## Selection of a crystal from crystals of space group P4/mmm by its mean nearest-neighbour distance

The question is which of 10 crystals of space group P4/mmm has a mean nearest-neighbour distance of 2.523 Å, within 0.020 Å. The mean nearest-neighbour distance is calculated for one candidate at a time with PBE in VASP 6.6.1.

The known values of mean atomic mass for all candidates are given in the following table.

| candidate | mean atomic mass (u) |
|---|---|
| InPt5P | 160.17 |
| TiAlRh2 | 70.17 |
| VMoC2 | 42.73 |
| NbAu | 144.94 |
| WSeO2 | 73.70 |
| ZnRu2Ge | 85.04 |
| AlTlNi2 | 87.19 |
| LiYHf2O6 | 54.88 |
| Al2CoMo | 52.21 |
| Zn2GaNi | 64.79 |

For crystals of space group P4/mmm, earlier results show that a higher mean atomic mass mostly goes with a larger mean nearest-neighbour distance. This was used to guide the choice.

1. The first candidate is InPt5P, for which a mean nearest-neighbour distance of 2.561 Å is obtained.
2. This is too high, so a crystal with a lower mean atomic mass is taken next: NbAu, with a mean atomic mass of 144.94 u. It gives 2.790 Å.
3. Contrary to the rule of thumb, NbAu moved the result away from the target. Mean atomic mass alone does not decide the outcome, and the search goes on. As the result is above the target, AlTlNi2 was chosen next for its lower mean atomic mass (87.19 u). This gives 2.667 Å.
4. To bring the result down, Zn2GaNi was tried, having a lower mean atomic mass of 64.79 u. It gives 2.581 Å.
5. The linear estimate based on the last two points gives a mean atomic mass of about 49.68 u. Among the candidates not yet calculated, Al2CoMo is closest at 52.21 u. It gives 2.530 Å.

This is therefore the crystal that was being looked for, with the target of 2.523 Å met within tolerance.